We need the strain along [001] under uniaxial stress that brings the uniaxial stress of W4Se3S5 (Cm) to -2.42 GPa, within 0.20 GPa. Runs are made with PBE+D3(BJ) in VASP. The calculations cover -1, -0.5, +0.5 and +1 %. No other settings are available.

We begin at -0.5 % and get -1.13 GPa. The last result was too high. The next step follows because more stretching needs more tensile stress. It is -1 %, which gives -2.29 GPa. This falls within the tolerance, and the search is done.